For Co2NiRu2Si10 (R3m), we search for the strain along [0001] under uniaxial stress that brings the uniaxial stress to 3.473 GPa, accepting any result within 0.300 GPa. All runs use PBE in VASP 6.6.1. Runs are available at -1.5, -0.75, +0.75 and +1.5 % and at no other settings.

Starting at -0.75 %, we get a result of -1.759 GPa. The value obtained so far is too low. Since more stretching needs more tensile stress, the next run uses +0.75 %, which gives 1.686 GPa.

From the last two results, a linear estimate places the target at roughly +1.53 %. The run at +1.5 %, the nearest available setting, yields 3.272 GPa. With this result inside the tolerance, we stop after three runs.